**Tuning the density of PdPtSi2 (Pmn2_1) by strain along [100] under uniaxial stress**

Here the strain along [100] under uniaxial stress is varied until the calculated density of PdPtSi2 (Pmn2_1) lies within 0.005 g/cm³ of 9.566 g/cm³. All runs use revPBE in SIESTA. No runs can be made between the listed settings, which are -1.2, 0, +1.2 and +2.4 %.

The initial run is made at 0 % and returns 9.599 g/cm³. The latest result is too high. The next setting is taken from the side indicated by the fact that stretching a crystal usually lowers its density, so the search proceeds to +2.4 %, where the value is 9.536 g/cm³. A linear estimate based on the last two runs gives about +1.3 %, and the run at the nearest available setting, +1.2 %, results in 9.568 g/cm³. This meets the target within the allowed tolerance, and the search ends with three runs in total.